**Searching crystals of four elements for a target elastic constant C13**

Which of 9 crystals of four elements has an elastic constant C13 of 105.9 GPa, within 3.0 GPa? We calculate the elastic constant C13 with vdW-DF-C09 in SIESTA, one candidate at a time.

Earlier calculations give the mean nearest-neighbour distance of each candidate:

```
candidate    structure  mean nearest-neighbour distance (Å)
GaSbTe2Se          R3m                                 2.86
ScAlBi2O6           R3                                 2.05
ScAlIn2O6           R3                                 2.00
CdPbSeS            R3m                                 2.83
InBSbP             R3m                                 2.21
Ga2InSbAs2        P3m1                                 2.57
BaCd2TeC          P3m1                                 2.60
HfTiPb2O6       P4/mmm                                 2.14
In3AgSb2Te2      P-4m2                                 2.81
```

Earlier results on crystals of four elements guide the selection. Where the mean nearest-neighbour distance is larger, the elastic constant C13 is mostly lower.

The search begins with In3AgSb2Te2, whose elastic constant C13 is 37.2 GPa.

The result falls short of the target. We move to a smaller mean nearest-neighbour distance and pick HfTiPb2O6 (2.14 Å), which gives 107.8 GPa.

This is the crystal sought. The search takes two runs in all.